Finding a target electron affinity among films that contain tellurium

We search 13 films that contain tellurium for an electron affinity of 3.892 eV within 0.040 eV, running PBEsol in SIESTA on one candidate after another. The crystal structures come from an earlier relaxation with PBE. Earlier calculations give the band gap of each candidate, as listed below.

\begin{tabular}{lrrr}
\hline
candidate & crystal structure & film & band gap (eV) \\
\hline
AgInTe2(11-20) & R3m & 4.7 Å & 1.55 \\
PtBiTe(001) & P2\_13 & 6.8 Å & 0.28 \\
GeSn2Te2Se(11-20) & P3m1 & 4.3 Å & 0.97 \\
AuGe2SbTe5(11-20) & P3m1 & 8.6 Å & 0.33 \\
MgZn4Te4Se(100) & Imm2 & 4.4 Å & 2.20 \\
ZnCd4Te5(100) & Imm2 & 4.6 Å & 2.25 \\
Ge2BiSbTe5(010) & Cm & 12.3 Å & 0.67 \\
Ge2SnTe2Se(11-20) & P3m1 & 8.5 Å & 0.74 \\
Mg4TeSe3(11-20) & R3m & 10.8 Å & 2.22 \\
Ge2TeS(010) & Cm & 6.0 Å & 0.84 \\
In2TeS(100) & Pmn2\_1 & 6.4 Å & 0.41 \\
LaSbTe(100) & P4/nmm & 8.8 Å & 0.18 \\
CdTe(10-10) & P3\_221 & 13.3 Å & 1.07 \\
\hline
\end{tabular}

Within films that contain tellurium, a larger band gap mostly means a smaller electron affinity, as earlier results show. This trend steers the selection. The first candidate is In2TeS(100), with an electron affinity of 4.895 eV. To bring the value down, we pick a crystal with a larger band gap, MgZn4Te4Se(100) at 2.20 eV. It gives 3.285 eV. Fitting a straight line to the last two points gives a band gap of roughly 1.53 eV. Of the remaining crystals, AgInTe2(11-20) comes closest at 1.55 eV. It yields 3.880 eV. That value meets the target, which identifies this crystal and ends the search.